The minimum direct gap across crystals of two elements: looking for a given value

Which of 14 crystals of two elements has a minimum direct gap of 4.04 eV, within 0.20 eV? To find out, I calculated the minimum direct gap for one candidate at a time. I used r2SCAN+rVV10 in VASP. A relaxation with PBEsol was done first. The calculations here use the resulting structures. For all candidates, the mean atomic mass is already available. The following table lists it.

| candidate | mean atomic mass (u) |
|---|---|
| KF (rock salt) | 29.05 |
| InP (wurtzite) | 72.90 |
| Ga2Se3 (P6_122) | 75.27 |
| In2O3 (R-3c) | 55.53 |
| MgO (wurtzite) | 20.15 |
| HfO2 (P4_2/nmc) | 70.16 |
| TiO2 (fluorite) | 26.62 |
| SiO2 (C222_1) | 20.03 |
| SiGe7 (P3m1) | 67.06 |
| RuSe2 (Pa-3) | 86.34 |
| Si2Ge (C2/m) | 42.93 |
| CdTe (P3_121) | 120.00 |
| Cr2O3 (R-3c) | 30.40 |
| Ta2O5 (Pbam) | 63.13 |

Earlier results for crystals of two elements show a trend. Those with a higher mean atomic mass mostly have a smaller minimum direct gap. We use this to guide the choice. The first candidate is Si2Ge. Its minimum direct gap comes out as 0.81 eV. Since the value is too low, the search moves to a lower mean atomic mass. The next candidate is MgO, with 20.15 u. It gives 4.09 eV. The result lies within the tolerance. This crystal is the answer, found after two runs.